Calculations with r2SCAN in the unnamed plane-wave code tell us at which biaxial strain in the (001) plane the density of CuAg2Sn (Pm) equals 9.559 g/cm³ within 0.008 g/cm³. The available runs use -1.2, 0, +1.2 and +2.4 %, and nothing lies in between.

Starting at 0 %, we find 9.536 g/cm³.

At this point the value is too low. The next run uses −1.2 %, because stretching a crystal usually lowers its density, and it gives 9.578 g/cm³. Between −1.2 % and 0 %, which sit next to each other among the settings, the result crosses 9.559 g/cm³. Neither value lies within the tolerance, so the search ends without a match. −1.2 % gives the nearest result, 9.578 g/cm³. Interpolating linearly, the target falls at about −0.7 %.